### Finding the strain along [11-20] under uniaxial stress that gives Ta5MoC3N3 (P3m1) a set transverse strain

The question is which strain along [11-20] under uniaxial stress brings the transverse strain of Ta5MoC3N3 (P3m1) to -0.226 %, within 0.050 %. Each run uses PBEsol in VASP. Runs can be made at -2, -1, +1 and +2 % and at no other settings.

Starting at -1 % gives 0.235 %. It is known that a crystal that is stretched in one direction usually shrinks across it. With the current value too high, the next setting is +1 %, giving -0.230 %. That is close enough to -0.226 %, within tolerance, so no further run is made. Interpolating between runs puts exactly -0.226 % at about +0.98 %.